Problem: for BaTi2PbO6 (Pmm2), which biaxial strain in the (010) plane brings the band gap to 2.387 eV within 0.005 eV? Each trial is an r2SCAN+rVV10 calculation in VASP 6.6.1. A separate method, PBEsol, was used to relax the structures first. Runs are possible only at -1.6, -0.8, 0, +0.8 and +1.6 %.

A first run at 0 % yields 2.368 eV.
This is too low, and one run cannot show which way to go, so a second run is made at −1.6 %. It gives 2.247 eV.
Moving this way made things worse. A run at +0.8 %, on the other side, gives 2.390 eV.
The result meets the target 2.387 eV within the tolerance, so no further run is needed.
To hit 2.387 eV exactly, interpolation between the runs suggests about +0.691 %.